This search goes through 10 crystals that contain zinc, calculating the band gap of each in turn with RPBE in SIESTA 5.4.2, until one reaches 2.414 eV within 0.090 eV. Listed below is the mean nearest-neighbour distance for each candidate, taken from earlier calculations.

```json
[
  {"candidate": "ZnO", "structure": "rock salt", "mean nearest-neighbour distance (Å)": 2.1849},
  {"candidate": "Lu2ScZn9", "structure": "P-3m1", "mean nearest-neighbour distance (Å)": 2.9230},
  {"candidate": "ZnCd5Se5S", "structure": "Pm", "mean nearest-neighbour distance (Å)": 2.6183},
  {"candidate": "Zn5Cd2Ni5", "structure": "P-3m1", "mean nearest-neighbour distance (Å)": 2.5428},
  {"candidate": "Zn2CdHgSe4", "structure": "P3m1", "mean nearest-neighbour distance (Å)": 2.5987},
  {"candidate": "ZnTe", "structure": "wurtzite", "mean nearest-neighbour distance (Å)": 2.7067},
  {"candidate": "ZnTe", "structure": "zinc blende", "mean nearest-neighbour distance (Å)": 2.7070},
  {"candidate": "ZnBe3Se3S", "structure": "R3m", "mean nearest-neighbour distance (Å)": 2.2338},
  {"candidate": "Zn2SiO4", "structure": "spinel", "mean nearest-neighbour distance (Å)": 1.8209},
  {"candidate": "Mg2Zn2SeS3", "structure": "Pm", "mean nearest-neighbour distance (Å)": 2.4451}
]
```

Among crystals that contain zinc, earlier results show that a larger mean nearest-neighbour distance mostly goes with a smaller band gap, and the choice follows this.

1. Starting with ZnCd5Se5S gives 0.699 eV.
2. Since the result falls short of the target, ZnO follows, with a smaller mean nearest-neighbour distance of 2.1849 Å, and yields 0.911 eV.
3. With the value too low, Zn2SiO4 is tried next for its smaller mean nearest-neighbour distance of 1.8209 Å. Result: 2.365 eV.

After three runs, Zn2SiO4 gives 2.365 eV, which meets the target of 2.414 eV.